Selection among crystals that contain barium by Fermi velocity

Problem: which of 10 crystals that contain barium has a Fermi velocity of 2.9 ×10⁵ m/s within 0.1 ×10⁵ m/s? The Fermi velocity is calculated one candidate at a time with PBE in GPAW. Crystal structures were relaxed beforehand with PBEsol.

The mean atomic mass of each candidate is already known and is listed below.

```json
[
  {"candidate": "BaAg2Pb", "structure": "R-3m", "mean atomic mass (u)": 140.07},
  {"candidate": "BaGaAg2", "structure": "R-3m", "mean atomic mass (u)": 105.70},
  {"candidate": "BaGe", "structure": "Cmcm", "mean atomic mass (u)": 104.98},
  {"candidate": "BaPb", "structure": "Cmcm", "mean atomic mass (u)": 172.26},
  {"candidate": "BaMnAu2", "structure": "P4/mmm", "mean atomic mass (u)": 146.55},
  {"candidate": "BaSr", "structure": "Cmmm", "mean atomic mass (u)": 112.48},
  {"candidate": "BaHfPCl", "structure": "R3m", "mean atomic mass (u)": 95.56},
  {"candidate": "BaMnCu2", "structure": "P4/mmm", "mean atomic mass (u)": 79.84},
  {"candidate": "BaTiPCl", "structure": "R3m", "mean atomic mass (u)": 62.91},
  {"candidate": "BaSn", "structure": "Cmcm", "mean atomic mass (u)": 128.02}
]
```

The choice is guided by earlier results for crystals that contain barium, in which a higher mean atomic mass was mostly accompanied by a higher Fermi velocity. BaAg2Pb is calculated first. Its Fermi velocity is 6.7 ×10⁵ m/s. Since the value lies above the target, BaMnCu2 is chosen for its lower mean atomic mass of 79.84 u. It yields 4.5 ×10⁵ m/s. The value is above the target, which calls for a lower mean atomic mass. BaTiPCl, at 62.91 u, gives 1.6 ×10⁵ m/s. The closest result, 1.6 ×10⁵ m/s, belongs to BaTiPCl. According to the results and the rule that guided the search, the wanted crystal should have a mean atomic mass of at least 62.91 u and at most 79.84 u. Since no untried candidate lies in this range, the search ends here, after three runs.